The goal is a volume per atom of 5.65 Å³ for C (diamond), within 0.01 Å³. We vary the pressure and calculate each setting with PET-OMat-S in UPET. We can run the calculations only at 0, 2, 4, 6 and 8 GPa.

We start at 0 GPa and get 5.71 Å³. The current value is too high. Physics tells us that pressure lowers the volume per atom. On that basis we pick 4 GPa next and get 5.65 Å³. The result falls within the tolerance, and we stop after two runs.